A search among crystals of space group P3m1 for a crystal with a given density

Among 11 crystals of space group P3m1, we seek one whose density equals 7.9 g/cm³ within 0.2 g/cm³, evaluating the candidates one after another with PBE+D3(BJ) in VASP. For each candidate, the mean atomic mass is already available, as shown in the following table.

<table>
<tr><th>candidate</th><th>mean atomic mass (u)</th></tr>
<tr><td>NbRe3Se2S6</td><td>83.5</td></tr>
<tr><td>TaSbCl</td><td>112.7</td></tr>
<tr><td>HfPtSe3S</td><td>107.1</td></tr>
<tr><td>LiAsO2</td><td>28.5</td></tr>
<tr><td>Cd2SbBr</td><td>106.6</td></tr>
<tr><td>Re2TeSe3</td><td>122.8</td></tr>
<tr><td>Ta2W2TeSe7</td><td>117.5</td></tr>
<tr><td>BiSbTe2</td><td>146.5</td></tr>
<tr><td>Mo4Se3S5</td><td>65.1</td></tr>
<tr><td>In2Se3</td><td>93.3</td></tr>
<tr><td>Bi8Se3S</td><td>161.7</td></tr>
</table>

The choice of candidates was guided by earlier results for crystals of space group P3m1, in which a higher mean atomic mass mostly came with a higher density. The first calculation, for Ta2W2TeSe7, yields 9.2 g/cm³. Since the result lies above the target, we turn to a crystal with a lower mean atomic mass, namely In2Se3 (93.3 u), which yields 5.2 g/cm³. Following a linear estimate of about 109.6 u for the mean atomic mass, we choose HfPtSe3S, the closest remaining candidate at 107.1 u, and obtain 8.1 g/cm³. That places it within the tolerance, and the search concludes after three runs.